# Which of the crystals of space group R-3 that contain sulfur has the wanted volume per atom

Question: which of 11 crystals of space group R-3 that contain sulfur has a volume per atom of 24.2 Å³, within 0.6 Å³? Method: PBE in VASP, one candidate per run. For all candidates, the mean atomic mass is known in advance. It is listed here.

| candidate | mean atomic mass (u) |
|---|---|
| MoS3O12 | 24.01 |
| La2ZnNiS6 | 59.43 |
| SmFe6S8 | 49.46 |
| Mn3SO6 | 29.29 |
| ZnCdC2S6 | 39.42 |
| La2WS6 | 72.67 |
| Ba2TaSbS6 | 76.97 |
| CdCoC2S6 | 38.77 |
| Ba2TaBiS6 | 85.70 |
| CdHgC2S6 | 52.94 |
| La2CoNiS6 | 58.78 |

For crystals of space group R-3 that contain sulfur, the mean atomic mass and the volume per atom mostly rise together. Earlier results show this. The choice of the next candidate follows it.

1. Starting with La2CoNiS6 gives 18.8 Å³.
2. Too low. Ba2TaSbS6 is chosen next for its higher mean atomic mass of 76.97 u. The result is 25.9 Å³.
3. A straight line through the last two results puts the target at a mean atomic mass of about 72.61 u. Of the candidates left, La2WS6 comes nearest, with 72.67 u. It gives 22.4 Å³.

Search closed without a match after three runs. The results so far and the search rule put the wanted mean atomic mass between 72.67 u and 76.97 u. No untried candidate has a mean atomic mass in that interval. The closest result was that of Ba2TaSbS6, at 25.9 Å³.